## Finding the share of Li replaced by Cd that gives Li (fcc) its target bulk modulus

Goal: find the share of Li replaced by Cd at which the bulk modulus of Li (fcc) reaches 14 GPa, within 1 GPa. We run PBE calculations in Quantum ESPRESSO 7.5. The only settings we can calculate are 0, 25, 50 and 75 %.

Starting point 25 %. Result: 22 GPa. That is too high, and one run does not show which way to go. A second run at 75 % gives 39 GPa. A straight line through the last two runs reaches the target at about 1 %. The nearest available setting is 0 %, and it gives 14 GPa. This is within the tolerance, so the search stops here.